### A target electronic permittivity among crystals of space group P6_3mc

Among 11 crystals of space group P6_3mc, we look for one with an electronic permittivity of 4.20, to within 0.20. Each candidate is calculated in turn, with PBEsol in the unnamed code. We start from known values. Earlier calculations give the following band gaps:

| candidate | band gap (eV) |
|---|---|
| ScAl2N3 | 3.2 |
| MgS | 3.3 |
| HfGeO4 | 4.6 |
| CuCNO | 1.4 |
| CaAlAsO | 2.0 |
| CuSeCN | 1.8 |
| YGaCO | 1.6 |
| Al2GaN3 | 3.1 |
| CuCSN | 1.9 |
| GeSnO4 | 2.0 |
| YAlCO | 1.3 |

Among crystals of space group P6_3mc, a larger band gap mostly goes with a lower electronic permittivity, according to earlier results. That helps us pick the next candidate.

The first candidate is ScAl2N3, and its electronic permittivity comes out as 5.55.

Since the result is above the target, we pick HfGeO4, with a larger band gap of 4.6 eV. Result: 2.32.

Since the result is below the target, we pick MgS, with a smaller band gap of 3.3 eV. Result: 4.14.

That matches 4.20 within the tolerance, so this crystal is our answer.